For HfFe2 (P6_3/mmc), at which pressure does the density come to 12.1 g/cm³ within 0.1 g/cm³? This is settled by CHGNet 0.3.0 calculations in the chgnet package. The set-up allows 0, 5, 10 and 15 GPa only, so any answer has to come from one of these.

First run at 0 GPa: 11.3 g/cm³. Because pressure raises the density, and the current value is too low, 5 GPa is the setting to try next. It gives 11.7 g/cm³. Drawing a straight line through the last two points puts the target near 10.0 GPa. We run the nearest available setting, 10 GPa, and get 12.0 g/cm³. Inside the tolerance, so no further runs are needed. Three runs in all.